### Dependence of the mean nearest-neighbour distance of Al3GaSb4 (P-4m2) on the pressure

For Al3GaSb4 (P-4m2), the pressure is varied until the calculated mean nearest-neighbour distance equals 2.59 Å within 0.01 Å. All runs use LDA in VASP. Calculations are available only at the settings 0, 2, 4 and 8 GPa.

Starting at 0 GPa, the calculation produces 2.64 Å. It is established that pressure usually brings the atoms closer together. Since the value so far is too high, the search moved to 2 GPa, where the calculation gave 2.62 Å. A straight line through the last two runs reaches the target at about 5.0 GPa. The nearest available setting is 4 GPa, which gives 2.59 Å. Since this value is within the tolerance of the target value, no further runs are needed.

Each run mentioned above appears in the table below, listed in the order of its calculation.

| pressure (GPa) | mean nearest-neighbour distance (Å) |
|---|---|
| 0 | 2.64 |
| 2 | 2.62 |
| 4 | 2.59 |